We look for the strain along [001] under uniaxial stress at which Na2MgSe2 (Ibam) has a volume per atom of 25.480 Å³, within 0.040 Å³, and run PBEsol calculations in GPAW 26.7.0 to find it. For this question, the data set offers runs at -2.4, -1.2, 0, +1.2 and +2.4 % and nowhere else.

The search begins at 0 %, which gives 25.136 Å³.
The value so far is too low. Since stretching a crystal usually gives it more volume, the search moves to +1.2 %, which gives 25.318 Å³.
A linear estimate from the last two runs puts the target near +2.3 %. We run at +2.4 %, the closest setting available, and obtain 25.504 Å³.
The target, 25.480 Å³, is reached within the tolerance, and the search stops.